Among 15 films with (100) faces we look for a crystal whose work function is 4.85 eV to within 0.07 eV. Each candidate is calculated separately with PBEsol, using Quantum ESPRESSO.

For each candidate, the table lists the mean nearest-neighbour distance obtained in earlier calculations.

| candidate | crystal structure | film | mean nearest-neighbour distance (Å) |
|---|---|---|---|
| HfSi(100) | Pnma | 6.8 Å | 2.5218 |
| AlNi3Si2(100) | – | 8 Å, Al at the surface | 2.2797 |
| Al4Ni3Pt(100) | Cmmm | 11.6 Å | 2.4679 |
| Al2Fe3Si3(100) | P-1 | 8.4 Å | 2.2951 |
| TiTaRu2(100) | Pmma | 4.4 Å | 2.5220 |
| InPt2As(100) | Pmn2_1 | 7.4 Å | 2.5142 |
| Zr2Si(100) | I4/mcm | 6.6 Å | 2.6958 |
| TiGaSb(100) | Fdd2 | 7.9 Å | 2.6700 |
| NiPdSi2(100) | Pmn2_1 | 8.5 Å | 2.2951 |
| TiVSi2(100) | Immm | 5.1 Å | 2.5190 |
| NbW(100) | Cmmm | 9.6 Å | 2.6932 |
| MgPb(100) | Pmma | 10.7 Å | 3.1422 |
| PtIrSi2(100) | Pmn2_1 | 3.5 Å | 2.3638 |
| PtIrSiGe(100) | Pmn2_1 | 7.2 Å | 2.3745 |
| TiSiGe(100) | Fdd2 | 4.9 Å | 2.3489 |

For films with (100) faces, earlier results suggest that a larger mean nearest-neighbour distance usually comes with a smaller work function, so the choice follows that trend.

1. For MgPb(100), chosen first, the result is 3.79 eV.
2. A candidate with a smaller mean nearest-neighbour distance should bring the value up. The next one is NbW(100), whose mean nearest-neighbour distance is 2.6932 Å, and it gives 3.97 eV.
3. This is too low, so a crystal with a smaller mean nearest-neighbour distance is taken next: PtIrSiGe(100), with 2.3745 Å. It gives 4.90 eV.

The search ends here after three runs: this crystal meets the target.